Question: which of 15 crystals of space group Cmmm reaches a net spin moment per atom of 1.096 μB, within 0.070 μB? I compute candidates one by one using r2SCAN in VASP. Structures had been relaxed with PBEsol prior to these runs. Known densities of states near the Fermi level from earlier calculations, one per candidate:

| candidate | DOS within 0.2 eV of the Fermi level (states/eV per atom) |
|---|---|
| TaMnGa2 | 0.440 |
| CoPb3S4 | 0.177 |
| LaGdRu4Si4 | 0.475 |
| BaCo3O4 | 0.595 |
| MnAu5 | 0.331 |
| MnCo2Ni5 | 0.832 |
| CoAg3 | 0.502 |
| Fe5Co3Ni2 | 0.868 |
| MnNi5 | 0.630 |
| Fe2Ni5Pt | 0.599 |
| TiTaO4 | 0.441 |
| MnPd7 | 0.938 |
| Ni5Pd2Pt | 1.206 |
| TiVO4 | 0.447 |
| Fe4Co3Ni | 0.808 |

Within crystals of space group Cmmm, earlier results link a higher density of states near the Fermi level to a larger net spin moment per atom in most cases. I let this steer the search. The first candidate is TiTaO4, and its net spin moment per atom comes out as 0.132 μB. Too low. I pick Fe5Co3Ni2, with a higher density of states near the Fermi level of 0.868 states/eV per atom, and get 2.024 μB. A straight line through the last two results puts the target at a density of states near the Fermi level of about 0.659 states/eV per atom. Of those left, MnNi5 comes nearest (0.630 states/eV per atom), and it gives 1.137 μB. At 1.137 μB, MnNi5 meets the target of 1.096 μB, after three runs.